## Adjusting strain along [110] under uniaxial stress to reach a chosen mean nearest-neighbour distance in GaN (zinc blende)

Here the strain along [110] under uniaxial stress is varied until the calculated mean nearest-neighbour distance of GaN (zinc blende) lies within 0.0003 Å of 1.9571 Å. All runs use PET-OMat-S+D3(BJ) in UPET 0.3.1. Calculations are limited to a fixed set of settings, namely -1.6, -0.8, 0, +0.8 and +1.6 %.

The search begins at 0 %, where the calculation gives 1.9554 Å. The latest result is too low. The next setting is taken from the side indicated by the fact that stretching a crystal usually moves its atoms apart, so the search proceeds to +1.6 %, where the value is 1.9570 Å. With this, the target of 1.9571 Å is met within the tolerance, and no further runs are needed.